The goal is the share of Se replaced by Te that brings the lattice parameter a of MoSe2 (single layer) to 3.32 Å, with a tolerance of 0.01 Å. The runs use PET-OMat-S in UPET. For this question, the workflow performs runs at 0, 12.5, 62.5, 87.5 and 100 % and at no intermediate setting.

Starting at 62.5 %, the calculation gives 3.46 Å.

The value lies above the target. A single run gives no direction, so we try 87.5 % next and obtain 3.52 Å.

The last two runs, joined by a straight line, point to roughly 4 %. At 0 %, the nearest available setting, the result is 3.32 Å.

That is within the tolerance, which ends the search after three runs.

All runs described above appear in the table below, in the order in which they ran.

\begin{tabular}{lr}
\hline
share replaced (\%) & a (Å) \\
\hline
62.5 & 3.46 \\
87.5 & 3.52 \\
0 & 3.32 \\
\hline
\end{tabular}